## A target ionisation energy among films that contain oxygen

Which of 10 films that contain oxygen has an ionisation energy of 6.49 eV, to within 0.20 eV? The ionisation energy is calculated with r2SCAN in VASP, one candidate at a time. Each candidate has a known mean nearest-neighbour distance from earlier calculations. They are as follows.

| candidate | crystal structure | film | mean nearest-neighbour distance (Å) |
|---|---|---|---|
| BSbO4(100) | I-4 | 12.0 Å | 1.5206 |
| LaScAl2O6(100) | Imm2 | 8.0 Å | 1.9441 |
| ScAsO4(110) | I4_1/amd | 9.5 Å | 1.7680 |
| Ca4Bi2O(100) | I4/mmm | 4.7 Å | 2.6643 |
| LiScO2(001) | P4_12_12 | 4.9 Å | 1.9005 |
| SiO2(0001) | P3_221 | 9.1 Å | 1.5843 |
| BaGeO3(001) | P2_12_12_1 | 12.8 Å | 1.9238 |
| NbInO4(001) | P2/c | 5.1 Å | 1.9070 |
| BaTeO3(001) | P2_1/m | 13.5 Å | 2.0468 |
| Ba2PdO3(001) | Immm | 19.8 Å | 2.2603 |

Earlier results suggest a rule for films that contain oxygen. Those with a larger mean nearest-neighbour distance mostly show a lower ionisation energy, and the next candidate is picked accordingly.

For NbInO4(001), the first candidate, the ionisation energy is 7.20 eV. Since the value is too high, BaTeO3(001) is chosen for its larger mean nearest-neighbour distance of 2.0468 Å. Its result is 5.33 eV. On a linear estimate the target needs a mean nearest-neighbour distance of about 1.9601 Å. Among the remaining candidates, LaScAl2O6(100) is closest at 1.9441 Å. Its result is 6.47 eV. The crystal matches the target of 6.49 eV, so no further crystals need checking.